Our task is to find, among 12 crystals of four elements, a crystal whose formation energy is -0.56 eV/atom, within 0.10 eV/atom. We use r2SCAN in the unnamed code and calculate one candidate after another. Each candidate's volume per atom is known from earlier calculations, as shown in this table:

```json
[
  {"candidate": "Ge6Te3SeS2 (Pmmm)", "volume per atom (Å³)": 23.80},
  {"candidate": "Ga2In2AsP3 (R3m)", "volume per atom (Å³)": 23.61},
  {"candidate": "TiNb2CN2 (Amm2)", "volume per atom (Å³)": 10.74},
  {"candidate": "Ba2TiRuO6 (P4/mmm)", "volume per atom (Å³)": 12.81},
  {"candidate": "K2TaNbO6 (Cm)", "volume per atom (Å³)": 12.85},
  {"candidate": "Ca2Ti2S5O (Fmm2)", "volume per atom (Å³)": 18.64},
  {"candidate": "Li6SiSn2F18 (P3)", "volume per atom (Å³)": 10.77},
  {"candidate": "Ba2ScRuO6 (Fm-3m)", "volume per atom (Å³)": 13.49},
  {"candidate": "Ba2ScSnO6 (Fm-3m)", "volume per atom (Å³)": 14.38},
  {"candidate": "BaTiAl2O6 (R32)", "volume per atom (Å³)": 10.78},
  {"candidate": "Zn2Si2SbAs3 (C2)", "volume per atom (Å³)": 22.88},
  {"candidate": "SrSc2ZrO6 (P4/mmm)", "volume per atom (Å³)": 12.59}
]
```

For crystals of four elements, a larger volume per atom mostly goes with a higher formation energy, as earlier results show. That helps us decide which candidate to try. We start with Li6SiSn2F18. Its formation energy comes out as -3.10 eV/atom. We are below the target, which points to a larger volume per atom. The next candidate is Ge6Te3SeS2, with a volume per atom of 23.80 Å³, and it gives 0.01 eV/atom. Following a straight line through the two latest results, we want a volume per atom near 21.41 Å³. Zn2Si2SbAs3, with 22.88 Å³, is the closest one left. It gives -0.20 eV/atom. Too high. So we look for a smaller volume per atom and choose Ba2ScSnO6, at 14.38 Å³. Its result is -2.79 eV/atom. The value is below the target. We move to a larger volume per atom and pick Ca2Ti2S5O, with 18.64 Å³, which gives -1.99 eV/atom. This search ends without finding the crystal we wanted. According to the results so far and the rule we used to choose candidates, its volume per atom should lie between 18.64 Å³ and 22.88 Å³. None of the untried candidates has a volume per atom in that range. Over all five runs, the closest result was the one for Zn2Si2SbAs3, at -0.20 eV/atom.